The biaxial strain in the (010) plane at which the volume per atom of Sc2Ti2O7 (C2/m) equals 13.25 Å³ within 0.01 Å³ is sought. Calculations are carried out with r2SCAN in VASP. Runs are possible at the following settings only: -0.75, 0, +0.75 and +1.5 %.

At 0 %, a value of 13.18 Å³ is obtained in the first run. The value obtained so far is too low. Since stretching a crystal usually gives it more volume, the next run is made with +0.75 %, which gives 13.25 Å³. This result is accepted as within the tolerance, and the search is concluded.